Calculations with MACE-MPA-0 in MACE are made for one candidate at a time to find which of 11 crystals of three elements has a Debye temperature of 149 K to within 20 K. The mean atomic mass is already known for all candidates and is listed as follows.

```
candidate  structure  mean atomic mass (u)
MnFe4Ni11         Cm                 57.75
Nb2WMo2       I4/mmm                112.31
VCrNi8          P4/m                 57.25
WMoO6         P4/mmm                 46.97
LiAgGe      P6_3/mmc                 62.48
MgAl2N2         R-3m                 21.26
Rb4GeO4          P-1                 53.17
CoRu2Sn      Heusler                 94.95
ZrHfAl6         Cmcm                 53.95
Pb2SeS          P3m1                131.36
Ir2RuSi6       P-3m1                 72.67
```

Among crystals of three elements, a higher mean atomic mass has mostly gone with a lower Debye temperature in earlier results, and the search uses this to choose the next candidate.

Ir2RuSi6 is calculated first and gives 180 K. The value exceeds the target. Next is CoRu2Sn, which has a higher mean atomic mass (94.95 u). Result: 359 K. Against the rule of thumb, the result for CoRu2Sn increased the distance to the target. Mean atomic mass does not account for everything, so further candidates are calculated. Since the result is above target, Pb2SeS is chosen for its higher mean atomic mass of 131.36 u. It gives 154 K. The value agrees with 149 K within tolerance, which identifies this crystal as the one being searched for.